At which biaxial strain in the (0001) plane does the strain normal to the plane of Mg3TeSe2 (P3m1) reach 1.18 %, within 0.10 %? We answer this with PBEsol calculations in GPAW. The available runs cover -1.5, -0.75, +0.75 and +1.5 %, and no other settings.

The calculation at -0.75 % comes out at 0.76 %.

We move to -1.5 %, since the value so far is too low and a crystal that is stretched in a plane usually gets thinner across it. This run gives 1.49 %. None of the available settings works. The results for the neighbouring settings -1.5 % and -0.75 % lie on either side of 1.18 %, each outside the tolerance. The best we can offer is -1.5 %, at 1.49 %. A straight line between the two results gives about -1.18 % for the target.